This search concerns 10 crystals that contain calcium, of which one with a longitudinal speed of sound within 0.20 km/s of 4.39 km/s is to be found. Each candidate is evaluated separately in the unnamed plane-wave code with PBEsol.

The mean atomic mass of each candidate is already known and is listed below.

```
candidate,mean atomic mass (u)
CaPbO3 (R-3),59
Ba2CaWO6 (I4/m),59
CaB6 (Pm-3m),15
SrCa2Ga3Ge3H3 (R3),50
Ca4P2O (I4/mmm),34
CaMg5N4 (C2),22
CaMgAlAgS4 (I-4),41
CaBeO4 (P2_1/c),19
CaMg5Se6 (Cm),53
Ca2SnO4 (P2_1/c),38
```

For crystals that contain calcium, earlier results indicate that the longitudinal speed of sound is mostly lower where the mean atomic mass is higher. The candidates are chosen on this basis. The search begins with CaMgAlAgS4, giving 5.02 km/s. To bring the value down, the search moved to a higher mean atomic mass: SrCa2Ga3Ge3H3, with 50 u, gave 4.86 km/s. Since the value was above the target, CaMg5Se6 was tried next, with a higher mean atomic mass of 53 u. The result was 4.33 km/s. This crystal reproduces 4.39 km/s within the tolerance and is therefore the one that was looked for.